### Screening crystals of space group C222 by maximum zone-centre phonon frequency without LO shift

Which of 11 crystals of space group C222 reaches a maximum zone-centre phonon frequency without LO shift of 545 cm⁻¹, within 30 cm⁻¹? We answer this with SevenNet-l3i5 in SevenNet, calculating one candidate at a time. The following table lists the mean nearest-neighbour distance for each candidate, taken from earlier calculations.

| candidate | mean nearest-neighbour distance (Å) |
|---|---|
| Ti2SnO6 | 1.8305 |
| AlPd2Ge | 2.5642 |
| NiAuSn8 | 2.7626 |
| AuHgGe8 | 2.6373 |
| In8CdNi | 2.7318 |
| AuHgSn8 | 2.9211 |
| NiCuSn8 | 2.7565 |
| Hf2TiO6 | 1.8794 |
| ZnBe2Br6 | 2.2369 |
| ZrHfRu2O8 | 2.0211 |
| ZrHf3Si8 | 2.6661 |

In earlier results, crystals of space group C222 whose mean nearest-neighbour distance is larger mostly show a maximum zone-centre phonon frequency without LO shift that is lower. The choice of candidates relies on this.

1. For ZrHf3Si8, the first candidate, the calculation yields 354 cm⁻¹.
2. Too low, so we choose AlPd2Ge, whose mean nearest-neighbour distance is smaller at 2.5642 Å. Its result is 333 cm⁻¹.
3. The result for AlPd2Ge moves away from the target, against the rule of thumb, so the mean nearest-neighbour distance is not all that counts. To raise the value, the next candidate is ZnBe2Br6, with a smaller mean nearest-neighbour distance of 2.2369 Å. It gives 555 cm⁻¹.

The result falls within the tolerance of the target, so this crystal is the one sought, found after three runs.